A chosen density for Ti4Si7Ge (C2), reached by varying the strain along [010] under uniaxial stress

The target for Ti4Si7Ge (C2) is a density of 4.663 g/cm³, within 0.007 g/cm³. The setting to find is the strain along [010] under uniaxial stress, and PET-MAD-S 1.6 calculations in UPET are used for it. The choice is limited to -3.6, -2.4, -1.2 and 0 %. Settings in between can't be run.

At 0 %, the result is 4.525 g/cm³. We are too low at the moment. Since stretching a crystal usually lowers its density, -2.4 % is the sensible next step. It comes out at 4.615 g/cm³. Going by a straight line through the last two results, the target should be near -3.7 %. At -3.6 %, the nearest setting, we get 4.661 g/cm³. The search ends at -3.6 %, where 4.661 g/cm³ is close enough to 4.663 g/cm³.